### Matching a required maximum zone-centre phonon frequency without LO shift within crystals that contain antimony

Among 15 crystals that contain antimony, a crystal with a maximum zone-centre phonon frequency without LO shift of 156.3 cm⁻¹ (tolerance 10.0 cm⁻¹) is sought. Candidates are calculated one after the other with LDA using the unnamed plane-wave code. Each candidate is listed with its mean atomic mass, which is known beforehand.

| candidate | mean atomic mass (u) |
|---|---|
| NaSbO3 (cubic perovskite) | 38.55 |
| SrNbSbS6 (P312) | 54.96 |
| InNi4Sn2Sb (I4/mmm) | 88.60 |
| PdSb2 (Pa-3) | 116.65 |
| MoSb (WC type) | 108.86 |
| NiCuPdSb (Pmmm) | 87.60 |
| CoSb6Te2 (P-62m) | 116.08 |
| Nb3Sb (Pm-3n) | 100.12 |
| In4SbP3 (P-43m) | 84.25 |
| AlGa3SbP3 (Pmm2) | 56.35 |
| AlGa3SbAs3 (Pmm2) | 72.83 |
| Sb2SeO2 (I4/mmm) | 70.90 |
| PtSb2 (Pa-3) | 146.20 |
| CoSb6S2 (P-62m) | 94.85 |
| Al2InBSb4 (R3m) | 83.33 |

Earlier results for crystals that contain antimony show that a higher mean atomic mass mostly goes with a lower maximum zone-centre phonon frequency without LO shift. This is used to guide the choice of candidates.

1. The search is begun with CoSb6S2, for which 192.0 cm⁻¹ is obtained.
2. Too high a value calls for a higher mean atomic mass, and Nb3Sb, with 100.12 u, is calculated next, yielding 248.7 cm⁻¹.
3. Contrary to the rule of thumb, the result for Nb3Sb moved away from the target. The mean atomic mass is therefore not a sufficient guide, and the search is continued. As the value lies above the target, CoSb6Te2 is selected, having a higher mean atomic mass of 116.08 u. It gives 161.4 cm⁻¹.

The target, 156.3 cm⁻¹, is met by this crystal, which is therefore the one sought.